The goal here is to find, among 13 sheets that contain vanadium, one with a net spin moment per atom of 0.059 μB, within 0.006 μB. Candidates were calculated one after another with PBE in VASP. Earlier calculations give the following values of density of states near the Fermi level for the candidates.

| candidate | DOS within 0.2 eV of the Fermi level (states/eV per atom) |
|---|---|
| VW2SeS5 | 0.4 |
| VPt2Te6 | 0.5 |
| VSnSe2S2 | 0.5 |
| HfVSe3S | 0.4 |
| VSbS4 | 0.4 |
| Ti2VSe2S4 | 0.5 |
| VPt2Se6 | 0.6 |
| VWSe2S2 | 0.3 |
| VSnS4 | 0.4 |
| VPt2S6 | 0.4 |
| VAsI | 1.4 |
| Zr2VSe6 | 0.6 |
| VSnSe4 | 0.5 |

Earlier data on sheets that contain vanadium point the way here. Those with a higher density of states near the Fermi level mostly show a larger net spin moment per atom.

The search begins with VPt2Te6, which gives 0.179 μB. That is too high, so a crystal with a lower density of states near the Fermi level comes next: VWSe2S2, with a density of states near the Fermi level of 0.3 states/eV per atom. It gives 0.011 μB. That is too low, so a crystal with a higher density of states near the Fermi level comes next: VW2SeS5, with a density of states near the Fermi level of 0.4 states/eV per atom. It gives 0.059 μB. The search is finished: this is the crystal that was sought, found after three runs.